**Screening crystals of space group R3 by minimum direct gap**

Which of 12 crystals of space group R3 has a minimum direct gap of 1.4 eV, within 0.1 eV? You calculate the minimum direct gap for one candidate at a time with LDA in CP2K.

We start from known values. The next table gives the mean nearest-neighbour distance of each candidate from earlier work.

| candidate | mean nearest-neighbour distance (Å) |
|---|---|
| Zn2SiGeSe6 | 2.39 |
| Si13Sn | 2.34 |
| Na2TiMoO6 | 1.94 |
| Sc2AlGaO6 | 1.92 |
| Si5Ge2PbC4 | 2.00 |
| Sc2AlGaS6 | 2.39 |
| ZrSi5Ge2C4 | 1.98 |
| AlBi3O6 | 2.05 |
| LaAlGa2O6 | 1.96 |
| Sc2AlGaSe6 | 2.55 |
| Mg5ZnO6 | 1.96 |
| ZrMn2SnO6 | 2.03 |

For crystals of space group R3, previous calculations show that mean nearest-neighbour distance and minimum direct gap mostly move in opposite directions. A larger mean nearest-neighbour distance thus points to a smaller minimum direct gap, and we choose accordingly.

1. First you compute Sc2AlGaO6 and get 4.9 eV.
2. To bring the value down, you take Zn2SiGeSe6, with a larger mean nearest-neighbour distance (2.39 Å), and obtain 0.4 eV.
3. A straight line through the two latest results reaches the target at a mean nearest-neighbour distance of about 2.29 Å. The best match left is Si13Sn (2.34 Å), and it yields 1.4 eV.

The value is close enough to 1.4 eV, so this crystal is the answer.